**Which biaxial strain in the (010) plane gives TiMo6 (Fmmm) the desired mean nearest-neighbour distance**

For TiMo6 (Fmmm), we search for the biaxial strain in the (010) plane that gives a mean nearest-neighbour distance of 2.7113 Å within 0.0030 Å. The runs use EAM in LAMMPS 22 Jul 2025. Calculations are available only at -2.4, -1.6, -0.8 and 0 %.

A first run at 0 % yields 2.7185 Å. The current result is too high. It is known that stretching a crystal usually moves its atoms apart. The search therefore moves to -1.6 %, which gives 2.6843 Å. Since the target lies between the runs at -1.6 % and 0 %, we choose -0.8 %. It gives 2.7017 Å. Between the neighbouring settings -0.8 % and 0 %, the result passes through the target of 2.7113 Å. Neither setting is within the tolerance. The nearest result is 2.7185 Å at 0 %. By linear interpolation, the target would be reached at about -0.34 %.